### Finding the biaxial strain in the (10-10) plane that gives SiGe (P-6m2) a chosen band gap

At which biaxial strain in the (10-10) plane does the band gap of SiGe (P-6m2) reach 0.876 eV, within 0.010 eV? This section answers the question with HSE06@PBE calculations in GPAW. For the structure relaxation, r2SCAN was used, which is not the method behind the values shown here. The set of allowed settings is limited to -1.5, -1, -0.5 and 0 %.

The search begins with a run at -1 %, which gives 0.770 eV. This is too low, and a single run does not show which way to go. So a second run is made at 0 %. It gives 0.876 eV. This meets the tolerance, and the search finishes.